Runs at different values of the strain along [1-100] under uniaxial stress were performed with LDA in SIESTA in order to bring the density of WMoSe2S2 (P-6m2) to 7.548 g/cm³, within 0.009 g/cm³. The settings accessible to the calculations are restricted to -2, -1, 0, +1 and +2 %.

A first run at 0 % gives 7.596 g/cm³. Because stretching a crystal usually lowers its density, and the current value is too high, the search was moved to +2 %. There, 7.506 g/cm³ was obtained. The last two runs define a straight line that meets the target near +1.1 %. The closest setting that can be used is +1 %, which gives 7.551 g/cm³. The target value, 7.548 g/cm³, is thus reached within the tolerance, and the search was stopped.

A complete list of the runs, arranged in the sequence in which they were carried out, is given in the table below.

```
strain (%)  density (g/cm³)
0                     7.596
2                     7.506
1                     7.551
```